### Locating a chosen longitudinal speed of sound within crystals that contain oxygen

To find which of 16 crystals that contain oxygen has a longitudinal speed of sound of 6.25 km/s within 0.10 km/s, I calculated the candidates one by one with r2SCAN in VASP 6.6.1.

Each candidate's mean atomic mass is known in advance, as shown in the table below.

| candidate | structure | mean atomic mass (u) |
|---|---|---|
| AlBiO3 | R3c | 57 |
| GeSn3O8 | Cmmm | 46 |
| ScGaO3 | cubic perovskite | 33 |
| SnO2 | I4_1/amd | 50 |
| Na3AgO | Pm-3m | 39 |
| Sr2LuFeO6 | Fm-3m | 50 |
| BaZr2PbO6 | P4/mmm | 62 |
| SrFeO3 | cubic perovskite | 38 |
| IrRuO4 | I4_1md | 60 |
| ZrO2 | fluorite | 41 |
| TiO2 | P6_222 | 27 |
| LuCuO3 | cubic perovskite | 57 |
| LaSbO3 | R3m | 62 |
| LaYO3 | P3m1 | 55 |
| BeMoO4 | F-43m | 28 |
| YAlO3 | cubic perovskite | 33 |

In earlier results for crystals that contain oxygen, the ones whose mean atomic mass is higher mostly have a longitudinal speed of sound that is lower. This trend, which I apply only within crystals that contain oxygen, guided the choice.

The first candidate is SrFeO3, whose longitudinal speed of sound comes out as 7.25 km/s. The value is above the target. Moving to a higher mean atomic mass, I calculated SnO2, whose mean atomic mass is 50 u, and found 6.26 km/s. That is within the tolerance of the target, and I stopped the search at this crystal.